For PrYAl4 (F-43m), the biaxial strain in the (001) plane is varied until the strain normal to the plane equals 0.722 % within 0.100 %. All runs use MACE-MPA-0 in MACE. Only the settings -2, -1, +1 and +2 % can be used for runs.

A first run at −2 % gives 0.947 %. So far the result is too high. It is known that a crystal that is stretched in a plane usually gets thinner across it. The next setting was therefore +1 %, which gave −0.428 %. The target is enclosed by the runs at −2 % and +1 %, so −1 % is run next and gives 0.452 %. The search ends without a match. Between −2 % and −1 %, which are adjacent settings, the target of 0.722 % is crossed, but neither result is within the tolerance. Closest: −2 %, giving 0.947 %. By linear interpolation, the target would be reached at about −1.5 %.